The task is to find the share of Al replaced by Sb at which the lattice parameter a of AlRu (CsCl type) reaches 3.002 Å, within 0.003 Å. This is answered by calculations with PBEsol in the unnamed plane-wave code. A run may be performed at each of the settings 0, 6.25, 12.5 and 25 %, but at no other setting.

Starting at 25 %, the calculation gives 3.030 Å.

The first run, at the extreme setting, gave a value that was too high, which leaves only one direction open. The run at 6.25 % comes next and yields 2.990 Å.

The straight line through the two most recent results meets the target at roughly 11.9 %. At 12.5 %, the nearest setting available, the result is 3.003 Å.

The result agrees with the target of 3.002 Å within the tolerance, so the search is complete after three runs.